We want the biaxial strain in the (0001) plane that brings the in-plane stress of NiRu (P3m1) to -3.91 GPa, to within 0.90 GPa. Calculations with PET-OMat-S in UPET are used to find it. The available settings are -1.6, -0.8, +0.8 and +1.6 %. Calculations at any other setting cannot be requested.

At +0.8 %, the first calculation gives 4.03 GPa. The current value is too high. Since more stretching needs more tensile stress, the next setting has to lie on the side that corrects this, which is -1.6 %. It gives -9.47 GPa. Fitting a straight line to the last two runs places the target at about -0.61 %. We take -0.8 %, the nearest available setting, which yields -4.48 GPa. That is close enough to -3.91 GPa to fall within the tolerance, and the search stops after three runs.